At which pressure does the mean nearest-neighbour distance of GaCuSeO (P3m1) come to 2.021 Å? The tolerance is 0.002 Å. Runs are done with r2SCAN in VASP 6.6.1. The choice is limited to 0, 2.5, 5, 7.5 and 10 GPa. Runs at other settings are not possible.

At 0 GPa, the first calculation gives 2.036 Å.

Pressure usually brings the atoms closer together. The value so far is too high. So 2.5 GPa is tried next. It gives 2.021 Å.

This lies within the tolerance. The search ends.